Of 10 crystals of space group P3m1, we looked for one with a mean nearest-neighbour distance of 2.494 Å to within 0.030 Å, calculating the mean nearest-neighbour distance with r2SCAN in the unnamed code for one candidate at a time. Each candidate's mean atomic mass, known beforehand, is listed here.

```
candidate	mean atomic mass (u)
Ti2NbCN2	38.1
Si4Ge2SnC	48.5
Y4AlGaAs6	75.2
HfMoC	95.5
Zn5CdS6	52.6
HfSi4C5	35.1
Si2Sn	58.3
InAu2Pd	153.8
CdHg2Te2Se	141.3
CuAuPd2Sn	118.4
```

Earlier results for crystals of space group P3m1 showed that those with a higher mean atomic mass mostly had a larger mean nearest-neighbour distance, and this guided the choice.

The first candidate was Y4AlGaAs6, with a mean nearest-neighbour distance of 2.637 Å. The result was above the target, so Zn5CdS6 came next, at a lower mean atomic mass of 52.6 u. It gave 2.347 Å. The linear estimate pointed to a mean atomic mass of about 64.1 u. Among the remaining candidates, Si2Sn was nearest with 58.3 u, and it gave 2.475 Å. This was the crystal being looked for, and the search ended there.